Among 11 films with (110) faces, which reaches an electron affinity of 0.853 eV to within 0.100 eV? Calculations with GPAW 26.7.0 at the HSE06@PBE level, one crystal at a time, decide it. These calculations use structures relaxed with PBEsol.

The table lists the band gap of each candidate, taken from earlier calculations.

```
candidate	crystal structure	film	band gap (eV)
CsCl(110)	CsCl type	17.3 Å	5.68
LaSO(110)	Cmce	8.0 Å	2.98
LiZnN(110)	half-Heusler	10.3 Å	1.69
Cs2SnCl6(110)	Fm-3m	7.3 Å	4.32
SrF2(110)	fluorite	8.2 Å	7.57
MgCdTe2(110)	I-42d	6.9 Å	2.61
PbTe(110)	rock salt	18.2 Å	1.09
GaN(110)	zinc blende	9.5 Å	2.83
MgO(110)	–	7 Å, Mg at the surface	3.51
Mg2P2O7(110)	C2/m	15.0 Å	6.83
ZnCl2(110)	I-42d	7.8 Å	5.36
```

Following earlier results for films with (110) faces, in which a larger band gap mostly came with a smaller electron affinity, the choice is made accordingly. For LiZnN(110), the first candidate, the result is 2.945 eV. Above the target, hence CsCl(110) next, whose band gap of 5.68 eV is larger. Result: 0.758 eV. The target, 0.853 eV, is met within tolerance, so the search ends with this crystal after two runs.